The question was at which share of Zn replaced by Hg the Debye temperature of ZnS (zinc blende) would reach 164 K, within 10 K, and we answered it with PBEsol calculations in Quantum ESPRESSO. Only the settings 0, 25, 50, 75 and 100 % are admissible for the calculations.

To begin with we ran at 0 %, and the result was 356 K.

That first run, at the outermost setting, gave a value that was too high. Nothing lay past it, so we went the other way to 50 %, and the result was 229 K.

Going by a straight line through the two latest results, the target sat at roughly 76 %. The closest setting on offer was 75 %, which came out at 192 K.

The linear estimate from the last two runs put the target at about 94 %, so we went to 100 %, the nearest available setting. That gave 163 K.

That landed within the tolerance, which ended the search.